We look for the biaxial strain in the (001) plane that brings the volume per atom of Ti3MoCN3 (Amm2) to 9.49 Å³ within 0.02 Å³, using MACE-MPA-0 in MACE. Runs are possible at -3, -2, -1 and 0 %, and at no other setting.

The first run, at 0 %, gives 9.76 Å³. The current result is too high. We use the fact that stretching a crystal usually gives it more volume and choose -1 % as the next setting. This run gives 9.63 Å³.

The linear estimate from the last two runs points to about -2.1 %. We run at -2 %, the closest available setting, and obtain 9.50 Å³. With this run the target 9.49 Å³ is met within the tolerance. The search is complete after three runs.